Here 12 crystals of three elements are screened for an effective hole mass of 0.49 mₑ, within 0.07 mₑ. The effective hole mass of each candidate is computed separately with revTPSS in VASP 6.6.1. For each candidate, the minimum direct gap is available from earlier calculations. The table that follows gives these values.

| candidate | structure | minimum direct gap (eV) |
|---|---|---|
| MgZn2O3 | R3 | 1.443 |
| Cd2SeS | P-4m2 | 0.913 |
| La2CdS4 | spinel | 1.202 |
| Sc2CdS4 | spinel | 1.061 |
| Y2CdS4 | spinel | 1.230 |
| Ga4InAs5 | I-4 | 0.415 |
| LiBO2 | P2_1/c | 5.808 |
| SrTiO3 | cubic perovskite | 2.254 |
| GaAlAs2 | R3m | 1.157 |
| CsAuBr3 | I4/mmm | 0.616 |
| TiSi3Ge4 | P-43m | 0.647 |
| Na3NbS4 | I-43m | 1.906 |

Within crystals of three elements, earlier results show a trend. Those whose minimum direct gap is larger mostly have an effective hole mass that is larger. This trend guides which candidate is taken next.

The search starts with Na3NbS4, which gives 0.84 mₑ.

Since the result lies above the target, a crystal with a smaller minimum direct gap is taken next: MgZn2O3, at 1.443 eV, which gives 0.67 mₑ.

Line through the last two results: minimum direct gap ≈ 0.953 eV. Nearest candidate left is Cd2SeS at 0.913 eV. It gives 0.24 mₑ.

A straight line through the last two points indicates a minimum direct gap of about 1.221 eV, and Y2CdS4, whose minimum direct gap of 1.230 eV is the nearest among the rest, returns 0.52 mₑ.

This value is within the tolerance. The search thus ends after four runs with this crystal.